We seek the biaxial strain in the (010) plane at which Si3SnO8 (Immm) attains a volume per atom of 9.378 Å³ to within 0.040 Å³, determining it through PBEsol calculations in VASP 6.6.1. Only the settings -3, -1.5, 0, +1.5 and +3 % are accessible to the calculations, which restricts the comparison to these points.

At 0 %, the initial calculation yields 8.940 Å³. The result so far was too low, and since stretching a crystal usually gives it more volume, the next run used +1.5 %, which gave 9.141 Å³. A linear estimate based on the two latest runs gives roughly +3.3 %, and the calculation at the closest available setting, +3 %, returns 9.356 Å³. Since this meets the target of 9.378 Å³ within the tolerance, the search ended here, having required three runs in all.